The volume per atom of Sc (hcp) should come to 23.01 Å³, within 0.05 Å³. I search over the uniaxial strain along x, with PBEsol in the unnamed plane-wave code. I can only run the calculation at -3, -2.5, -2, -1.5, -1, -0.5, 0, +0.5, +1.5, +2 and +2.5 %.

At +2.5 % the result is 24.31 Å³. The value so far is too high. Since stretching a crystal usually gives it more volume, I moved to +2 %, which gave 24.19 Å³. The last two points, joined by a straight line, put the target near −2.92 %. Closest available: −3 %. It gives 23.00 Å³. This is close enough to 23.01 Å³. The search ends after three runs.